The aim is to identify, among 11 silicon-doped crystals, a crystal with a substitution energy of 1.7 eV within 0.1 eV, calculating the substitution energy of one candidate after another with PBE in GPAW 26.7.0. Earlier calculations have already provided the change in volume per atom of every candidate, summarised in the table that follows.

| candidate | crystal structure | defect | change in volume (%) |
|---|---|---|---|
| B4PN3 | Cm | Si-doped, cell of 32 atoms | 4.902 |
| NaLiGaH2 | I4mm | Si-doped, cell of 25 atoms | -1.469 |
| AlIn | R-3m | Si-doped, cell of 32 atoms | -1.754 |
| AlGa2As3 | I-4m2 | Si-doped, cell of 30 atoms | 0.484 |
| Al2GaAs3 | P3m1 | Si-doped, cell of 48 atoms | 0.113 |
| YAl2Ge2 | P-3m1 | Si-doped, cell of 30 atoms | -0.433 |
| NaGe3P3 | Pmc2_1 | Si-doped, cell of 28 atoms | -1.194 |
| Na2LiGaAs2 | Cmce | Si-doped, cell of 24 atoms | 0.127 |
| Li4Zn4As3P | P-43m | Si-doped, cell of 48 atoms | 0.329 |
| Ti2AlC | P6_3/mmc | Si-doped, cell of 32 atoms | -1.016 |
| B6As | R-3m | Si-doped, cell of 28 atoms | 3.953 |

Earlier results for silicon-doped crystals point to a tendency for the substitution energy to be higher when the change in volume per atom is larger, and the search makes use of this.

The first candidate is Si-doped AlIn, with a calculated substitution energy of 0.5 eV. Since the result lies below the target, the next candidate should have a larger change in volume per atom. The crystal Si-doped Al2GaAs3, with 0.113 %, gives 1.3 eV. By a linear estimate from the last two results, the target corresponds to a change in volume per atom near 1.046 %. The closest remaining candidate is Si-doped AlGa2As3 (0.484 %), which yields 1.4 eV. That is too low, so a crystal with a larger change in volume per atom is chosen next: Si-doped B6As, whose change in volume per atom is 3.953 %. It gives 2.2 eV. The search ends here without a match. Taken together, the results so far and the rule that guided the search place the change in volume per atom of the wanted crystal between 0.484 % and 3.953 %, yet none of the untried candidates falls in that range. The closest value found was that of Si-doped AlGa2As3, at 1.4 eV.